## Choice of the biaxial strain in the (001) plane for a given volume per atom of ThNi2Ge2 (I4/mmm)

Calculations with PBEsol in the unnamed code are used to find at which biaxial strain in the (001) plane the volume per atom of ThNi2Ge2 (I4/mmm) comes to 16.657 Å³, within 0.020 Å³. The available settings are -0.75, 0, +0.75 and +1.5 %. No other settings can be run.

A first calculation at 0 % yields 16.406 Å³. The value so far is too low. Since stretching a crystal usually gives it more volume, the next setting is +1.5 %. It gives 16.659 Å³. The result meets the target of 16.657 Å³ within the tolerance. The search ends after two runs. An interpolation between runs puts the exact value of 16.657 Å³ at about +1.488 %.